**Finding the biaxial strain in the (10-10) plane at which CdTe (P3_121) reaches a target strain normal to the plane**

Calculations with PBE in GPAW 26.7.0 were used to determine the biaxial strain in the (10-10) plane at which CdTe (P3_121) attains a strain normal to the plane of -1.3 %, within 0.3 %. Only the settings -3, -1.5, +1.5 and +3 % are accessible in the present set of runs.

A first calculation at -1.5 % results in 1.5 %. At this stage the result was too high. It is known that a crystal that is stretched in a plane usually gets thinner across it, so +3 % was chosen next, giving -2.9 %. The linear estimate from the last two runs is about +1.4 %. Choosing the nearest setting, +1.5 %, gives -1.5 %. Since this result is within the tolerance, no further runs were needed. In total, the search took three runs.

Below, each run discussed in this section is listed in the sequence in which it was made.

| strain (%) | normal strain (%) |
|---|---|
| -1.5 | 1.5 |
| 3 | -2.9 |
| 1.5 | -1.5 |